## Selecting crystals with the rutile structure by their band gap

We sought the crystal among 13 crystals with the rutile structure whose band gap is 1.950 eV, within 0.200 eV. The band gap was calculated for one candidate at a time with PBEsol in CP2K. The crystal structures had been relaxed beforehand with a different method, r2SCAN. The candidates and their known mean atomic mass are listed below.

\begin{tabular}{lr}
\hline
candidate & mean atomic mass (u) \\
\hline
FeF2 & 31.3 \\
CaF2 & 26.0 \\
IrO2 & 74.7 \\
MnF2 & 31.0 \\
RuO2 & 44.4 \\
ZnF2 & 34.5 \\
PtF2 & 77.7 \\
NbO2 & 41.6 \\
TaO2 & 71.0 \\
SnO2 & 50.2 \\
HfO2 & 70.2 \\
SiO2 & 20.0 \\
Ti2N & 36.6 \\
\hline
\end{tabular}

For crystals with the rutile structure, earlier results indicate that the band gap is mostly smaller where the mean atomic mass is higher. The choice of candidates follows this trend.

We started with Ti2N, which gave 0.000 eV.

To raise the result, the next candidate needed a lower mean atomic mass. SiO2, with 20.0 u, gave 5.421 eV.

From the last two results, a linear estimate puts the target at a mean atomic mass of roughly 30.6 u. Among those left, MnF2 is nearest with 31.0 u. It yielded 2.079 eV.

It is therefore the crystal that was looked for. The search required three runs.